### Finding the share of Ni replaced by Ti that gives Al3NiPt (P3m1) a chosen mean nearest-neighbour distance

This section follows a search for the share of Ni replaced by Ti at which the mean nearest-neighbour distance of Al3NiPt (P3m1) equals 2.489 Å within 0.008 Å, using LDA in SIESTA 5.4.2. Runs exist for 0, 33.3, 66.7 and 100 % and for no other settings, so the question has to be answered on this grid.

We start at 66.7 % and obtain 2.515 Å. That is too high, and a single run does not show which way to move, so a second run follows at 0 %. It gives 2.451 Å.

Drawing a straight line through the last two results, we expect the target near 40 %. We run the closest available setting, 33.3 %, and obtain 2.473 Å. The search therefore ends without a setting that reaches the target within the tolerance. The results for 33.3 % and 66.7 %, which sit next to each other in the range, bracket the target of 2.489 Å, but both lie outside the tolerance. The best we can report is 33.3 %, with 2.473 Å, and a linear interpolation places the target at roughly 46 %.